For Al4Cu4PdSn (Cm), we look for the biaxial strain in the (001) plane that gives a volume per atom of 14.77 Å³ within 0.01 Å³, using PBEsol calculations in VASP 6.6.1. We restrict the calculations to the settings 0, +0.5, +1 and +1.5 %, since the setup admits no others.

At +0.5 %, the first calculation yields 14.84 Å³. The current value is too high. Since stretching a crystal usually gives it more volume, the search moves to 0 %, which gives 14.77 Å³. The value falls within the tolerance. We stop the search.